## Finding the share of Co replaced by Ir that gives TiAlCoRu (F-43m) the wanted density

The task here is to find the share of Co replaced by Ir at which TiAlCoRu (F-43m) has a density of 9.76 g/cm³, allowing 0.20 g/cm³ either way. The calculations use r2SCAN in the unnamed plane-wave code. For this question, I am limited to 0, 33.3, 66.7 and 100 %.

At 0 % the calculation gives 7.53 g/cm³. My first run used a setting at the end of the range, and its value came out too low. Only settings on one side remain, so I try 33.3 % next, which gives 8.72 g/cm³. From the last two runs, a straight line suggests about 62 %. I take 66.7 %, the nearest available setting, which gives 9.87 g/cm³. This is within the tolerance, so the search ends here.